For Al2O3 (R-3c), which pressure gives a volume per atom of 8.100 Å³, to within 0.020 Å³? Calculations with PBEsol, run in VASP 6.6.1, will tell us. Calculations are possible at 0, 5, 10 and 15 GPa, but not at any setting in between.

We start at 0 GPa, which gives 8.564 Å³. At this stage the value is too high. We know that pressure lowers the volume per atom, so we move to 5 GPa and obtain 8.398 Å³. A straight line through the last two runs reaches the target at about 14.0 GPa. The nearest available setting is 15 GPa, which gives 8.106 Å³. The run at 15 GPa gives 8.106 Å³, close enough to 8.100 Å³. The search is complete after three runs.